# Which of the crystals that contain tin has the wanted density

Which of 14 crystals that contain tin has a density of 8.134 g/cm³, within 0.200 g/cm³? We calculated the density one candidate at a time with PBE in the unnamed plane-wave code. Below, each candidate is shown with its known mean atomic mass.

```
candidate    structure  mean atomic mass (u)
MnCu2SnS4        I-42m                  53.6
MnSn2             Fddd                  97.5
SiSn3O8           Pmmm                  42.7
Si3GeSnC3           Pm                  39.0
AlNi6Sn2         P-62m                  68.5
Ba3Ru2SnO9        Cmmm                  58.5
Si3GeSn4O16       Imm2                  37.0
Ni3Cu3Sn2         R-3m                  75.5
Ni3Pd3Sn2           Pm                  91.6
Na6ZnAlSn           Cm                  38.8
Si5Ge10Sn         Imm2                  61.6
Cu2AgSn         P4/mmm                  88.4
Hf3SnO8          I-42m                  65.2
InSn            P4/mmm                 116.8
```

In earlier results for crystals that contain tin, the density was mostly higher where the mean atomic mass was higher. The search uses this as a guide.

1. A first calculation for SiSn3O8 yields a density of 6.183 g/cm³.
2. This is too low, so we turned to a crystal with a higher mean atomic mass: Si5Ge10Sn, whose mean atomic mass is 61.6 u, gives 4.375 g/cm³.
3. The outcome for Si5Ge10Sn runs against the rule of thumb, showing that the mean atomic mass does not account for everything. The search continued. Since the result is too low, we chose MnSn2, whose mean atomic mass is higher at 97.5 u, and obtained 8.076 g/cm³.

This lies within the tolerance around the target of 8.134 g/cm³, so this crystal is the one sought, found after three runs.